This section determines the biaxial strain in its plane at which BiSb3Te2Se4 (single layer) has a film height of 7.147 Å, within 0.010 Å, using PBE in VASP 6.6.1. Only the following settings are available for the runs: -1.6, -0.8, 0, +0.8 and +1.6 %.

Starting at −1.6 %, the calculation yields 7.375 Å. Because the opening run already used the outermost setting and came out too high, the search could move in one direction only. The next run used 0 %, with the result 7.254 Å. A straight line through the last two runs reaches the target at about +1.41 %. The nearest available setting is +1.6 %, which gives 7.152 Å. That is close enough to 7.147 Å, so the search stops after three runs.